**Crystals that contain oxygen screened for a prescribed minimum direct gap**

The aim is to identify which of 13 crystals that contain oxygen has a minimum direct gap of 2.6 eV within 0.1 eV. Candidates are calculated one after another with SCAN+rVV10 in VASP. Earlier calculations provide the formation energy for each candidate. These values are collected below.

| candidate | structure | formation energy (eV/atom) |
|---|---|---|
| ScTaSn2O6 | Fm-3m | -2.4657 |
| Al2CO | R-3m | -1.5196 |
| SiO2 | C222_1 | -3.0944 |
| SrCaSn2O6 | P4/mmm | -2.4706 |
| BiFeO3 | R3c | -1.5046 |
| Ba2LaSbO6 | Fm-3m | -2.9867 |
| PtO2 | CdI2 type | -0.7239 |
| Mg2SiGeO6 | C2/m | -2.6405 |
| Ba2LuSbO6 | Fm-3m | -3.0731 |
| Al2CO | I-42d | -1.4894 |
| KNbO3 | P4mm | -2.8944 |
| Ba4MgO5 | I4/m | -2.7326 |
| BiVO4 | I4_1/amd | -2.1309 |

Earlier results for crystals that contain oxygen show that those with a higher formation energy mostly have a smaller minimum direct gap. This is used to guide the choice of candidates.

1. The search starts with PtO2, which gives 2.4 eV.
2. This result is below the target, so a crystal with a lower formation energy is taken next: Al2CO (I-42d), whose formation energy is -1.4894 eV/atom. It gives 2.7 eV.

The target is thereby met within the tolerance, and this crystal is taken as the one looked for.